### The lattice parameter b of Na2CrO4 (Cmcm) as a function of share of Na replaced by Li: locating a target value

Our question concerns Na2CrO4 (Cmcm): which share of Na replaced by Li yields a lattice parameter b of 9.058 Å within 0.030 Å? We proceed by running PET-OMAD-S calculations in UPET 0.3.1. Since calculations could be done at 0, 25, 50, 75 and 100 % only, the question must be answered among these values.

At 100 %, the starting point, the result is 8.457 Å. 50 % comes next, because the first run sat at an extreme of the range and fell short. It gives 9.064 Å. We have thus reached 9.058 Å within the tolerance, and the search finishes here. For the record, interpolating between the runs gives about 50.5 % as the setting for exactly 9.058 Å.